I want to know at what strain along [100] under uniaxial stress the transverse strain of CeNO4 (Cmcm) comes to −0.3 %, within 0.1 %, and I determine this from PBE calculations run in VASP 6.6.1. Runs are available only at -3, -1.5, +1.5 and +3 %.

At +3 % the result is −0.7 %.

The value so far is too low. Since a crystal that is stretched in one direction usually shrinks across it, I moved to +1.5 %, which gave −0.3 %. This is close enough to the target of −0.3 %, and the search ends after two runs.